The task: find, among 12 crystals of the CsCl type that contain iridium, a crystal whose formation energy equals 0.4403 eV/atom to within 0.0500 eV/atom. PBEsol calculations in VASP handle one candidate at a time.

The candidates and their known mean atomic masses:

| candidate | mean atomic mass (u) |
|---|---|
| CuIr | 127.9 |
| IrW | 188.0 |
| LuIr | 183.6 |
| AuIr | 194.6 |
| IrMo | 144.1 |
| IrSi | 110.2 |
| ScIr | 118.6 |
| GaIr | 131.0 |
| ZnIr | 128.8 |
| AlIr | 109.6 |
| PtIr | 193.7 |
| YIr | 140.6 |

We let earlier results guide the choice: for crystals of the CsCl type that contain iridium, the formation energy is mostly higher where the mean atomic mass is higher.

First we compute ScIr and find a formation energy of -1.0207 eV/atom. The value lies below the target, so the next candidate has a higher mean atomic mass: AuIr at 194.6 u, giving 0.6102 eV/atom. A straight line through the last two results places the target at a mean atomic mass of about 186.7 u. Among the remaining candidates, IrW comes nearest, with 188.0 u, and gives 0.4127 eV/atom. With this the target 0.4403 eV/atom is reached, and this crystal is our answer. The search uses three runs.